Which of the crystals that contain oxygen comes closest to the wanted density

The goal is a crystal with a density of 4.660 g/cm³, within 0.200 g/cm³, from among 12 crystals that contain oxygen. Each candidate is computed separately using LAK in VASP.

The candidates and their known mean atomic masses are listed here.

| candidate | structure | mean atomic mass (u) |
|---|---|---|
| AlInO3 | P6_3/mmc | 37.96 |
| SrSnO3 | Imma | 50.87 |
| B6O | R-3m | 11.55 |
| SiGeSn2O8 | C2/m | 38.84 |
| BiVO4 | I4_1/amd | 53.99 |
| Hf3GeO8 | Cmmm | 61.34 |
| ZrTiPb2O6 | P4mm | 64.95 |
| TiSnPb2O6 | P4mm | 67.70 |
| Li5TaO5 | C2/m | 26.88 |
| BaSrHfPbO6 | F-43m | 70.66 |
| Na2MoO4 | spinel | 29.42 |
| LaInAg2Se2O2 | P4mm | 82.43 |

Previous results for crystals that contain oxygen relate the two properties. Those with a higher mean atomic mass mostly have a higher density, and this directs the choice.

For the first candidate, LaInAg2Se2O2, the calculated density is 6.763 g/cm³. Since the value is too high, the search moves to a lower mean atomic mass. ZrTiPb2O6, with 64.95 u, gives 7.602 g/cm³. ZrTiPb2O6 does not follow the expected trend, since its result lies further from the target. The mean atomic mass is not the only influence. The search is continued. Since the value is too high, the search moves to a lower mean atomic mass. AlInO3, with 37.96 u, gives 5.686 g/cm³. A linear estimate places the target at a mean atomic mass of about 23.51 u. Among those not yet calculated, Li5TaO5 comes closest with 26.88 u. It yields 4.520 g/cm³. The result matches the target of 4.660 g/cm³ within the tolerance. This crystal is the one looked for.